**Worked solution: matching the density of Sr2NbAlO6 (P4/mmm) by choice of strain along [001] under uniaxial stress**

The task is to find the strain along [001] under uniaxial stress that brings the density of Sr2NbAlO6 (P4/mmm) to 5.444 g/cm³ within 0.006 g/cm³. I use HSE06 in VASP for each run. Only the following settings can be computed: -2, -1, 0, +1 and +2 %.

My first calculation is at 0 %, and the result is 5.428 g/cm³. -1 % is the next setting I try, because the value is too low and stretching a crystal usually lowers its density. It yields 5.457 g/cm³. The target of 5.444 g/cm³ lies between the results for -1 % and 0 %, which are neighbouring settings, but neither result is within the tolerance. The closest is -1 %, with 5.457 g/cm³. A straight line between the two results reaches the target at about -0.6 %.